## Tuning the density of Si7Sn5 (Cm) by biaxial strain in the (001) plane

Calculations with PBEsol, performed in the unnamed code, are used to determine the biaxial strain in the (001) plane at which the density of Si7Sn5 (Cm) equals 4.233 g/cm³ to within 0.009 g/cm³. Within this study, a crystal can be evaluated at -1, 0, +1 and +2 % only.

Starting at 0 %, one obtains 4.294 g/cm³. The result up to this point is too high. Given that stretching a crystal usually lowers its density, the setting +1 % is examined next. It gives 4.232 g/cm³. The result lies within the tolerance, so the search is concluded.